### Picking out one of the crystals that contain aluminium by its formation energy

Here we search 15 crystals that contain aluminium for one whose formation energy comes to -0.4762 eV/atom within 0.0400 eV/atom. Calculations with PET-OMat-S in UPET 0.3.1 are run for one candidate at a time.

Earlier calculations already give the mean nearest-neighbour distance of each candidate, as listed in the following table.

```
candidate           mean nearest-neighbour distance (Å)
AlMo3 (Fm-3m)                                     2.721
Na3AlGeSe (Ima2)                                  2.770
GaAl3As4 (Pm-3m)                                  2.663
Al5GaN6 (P-6m2)                                   1.915
Al2GaPt2 (P3m1)                                   2.541
NbAlCd2S6 (R3)                                    2.416
Al4NiPt2Ru (Cmmm)                                 2.573
Al2Ni3Pt3 (Fmmm)                                  2.624
Al4NiCu (Cmmm)                                    2.472
Zr3Nb2Al (R32)                                    3.019
Al2In2Sb3As (Pmm2)                                2.685
Al5InSb6 (P3m1)                                   2.714
Al5Co2Rh3 (C2/m)                                  2.514
AlCu2Ru (Heusler)                                 2.564
Al3CdPd2 (Fmm2)                                   2.630
```

A useful guide here comes from earlier results for crystals that contain aluminium. In these, a larger mean nearest-neighbour distance is mostly found together with a higher formation energy, and we chose candidates accordingly. First we calculate Al4NiPt2Ru, which gives -0.8381 eV/atom. That is too low. The next candidate should have a larger mean nearest-neighbour distance, so we choose Na3AlGeSe, with 2.770 Å, and obtain -0.4737 eV/atom. This crystal fulfils the target of -0.4762 eV/atom. It is the one we were looking for, found after two runs.